Finding the share of Os replaced by Ru that gives Os (hcp) a set density of states near the Fermi level

Which share of Os replaced by Ru gives Os (hcp) a density of states near the Fermi level of 0.65 states/eV per atom, within 0.01 states/eV per atom? Each run is an r2SCAN calculation in VASP. Structures were relaxed beforehand with PBE. The available settings are 0, 25, 50, 75 and 100 %, and no runs can be made at other values.

Run 1 at 0 % yields 0.60 states/eV per atom. With the first run at one end of the range and its value too low, there is only one direction left to search. 50 % comes next and yields 0.70 states/eV per atom. Drawing a straight line through the last two results gives about 25 %. 25 % is the nearest setting and yields 0.65 states/eV per atom. This is within the tolerance, so the search ends.